How the shear strain between [001] and [110] changes the maximum zone-centre phonon frequency without LO shift of C (diamond)

Here is our question. At which shear strain between [001] and [110] does the maximum zone-centre phonon frequency without LO shift of C (diamond) reach 1320.6 cm⁻¹, within 2.0 cm⁻¹? We answer it with PBEsol calculations in VASP 6.6.1. Only the following settings can be chosen for a run: 0, +1.12, +2.25 and +3.38 %.

Our starting point is 0 %. There the calculation gives 1306.0 cm⁻¹. A result that is too low at the outermost setting leaves only one direction open. The subsequent run therefore used +2.25 %, for which the value was 1335.3 cm⁻¹.

Draw a straight line through the last two runs. It reaches the target at about +1.1 %. The nearest available setting is +1.12 %, which gives 1320.8 cm⁻¹. We have hit the target within the tolerance. The search is over.